Our aim was to tune the pressure until the net spin moment per atom of VInSnC (P3m1) came within 0.005 μB of 0.124 μB. All runs were done in SIESTA 5.4.2 with PBEsol. The runs were limited to 0, 0.5, 1, 1.5 and 2 GPa, so no other settings were available to us.

The run at 2 GPa comes out at 0.050 μB. The value from the first run, at the extreme setting, was too low. With only one direction left to go, we moved on to 1 GPa. This run gave 0.100 μB.

The linear estimate from the last two runs is about 0.52 GPa. We used 0.5 GPa, the nearest available setting, which gives 0.121 μB. This meets the target of 0.124 μB within the tolerance, which ends the search.